For ZrHf2SnO8 (P1), I determine with vdW-DF-C09 calculations in SIESTA the strain along [001] under uniaxial stress at which the density comes to 8.09 g/cm³ within 0.01 g/cm³. Only the settings 0, +0.8, +1.6 and +2.4 % could be computed, so the answer has to be chosen from among them.

At 0 %, the first calculation yields 8.18 g/cm³.
At this point my result was too high. It is known that stretching a crystal usually lowers its density, so the next setting I chose was +1.6 %, and it yielded 8.12 g/cm³.
Drawing a straight line through the two most recent results, I place the target at about +2.40 %. The calculation at +2.4 %, the closest setting available, yields 8.09 g/cm³.
This is close enough to 8.09 g/cm³ to meet the tolerance, and I stopped there.